Among 10 crystals that contain germanium, I looked for one with a mean nearest-neighbour distance of 2.59 Å to within 0.03 Å, running SevenNet-l3i5 in SevenNet on one candidate after the other.

Here is the mean atomic mass for all candidates, which was known beforehand.

| candidate | mean atomic mass (u) |
|---|---|
| Mn2HgIr4Ge (R-3m) | 144.00 |
| NiPd3Si3Ge (Pm) | 66.85 |
| GeSn3O8 (Cmmm) | 46.40 |
| Si5GeN8 (Pm) | 23.22 |
| HfGe3O8 (P2/m) | 43.70 |
| Si2Ge11Sn3 (Pm) | 75.70 |
| Ge3Sn (Cm) | 84.15 |
| MgCuGeSnO6 (R3) | 37.52 |
| Mg2ZnGeO4 (R3m) | 31.33 |
| Cd4SiGeO8 (P3m1) | 48.45 |

In earlier results for crystals that contain germanium, the mean atomic mass and the mean nearest-neighbour distance mostly rise together. A higher mean atomic mass therefore points to a larger mean nearest-neighbour distance, and that guides the choice. Starting with Mg2ZnGeO4, the calculated mean nearest-neighbour distance is 2.16 Å. That is too low, so the next pick has a higher mean atomic mass: Ge3Sn, with 84.15 u. It gives 2.54 Å. To bring the value up, the next candidate has a higher mean atomic mass: Mn2HgIr4Ge (144.00 u). The result is 2.59 Å. That matches the target within the tolerance, so the search stops with this crystal.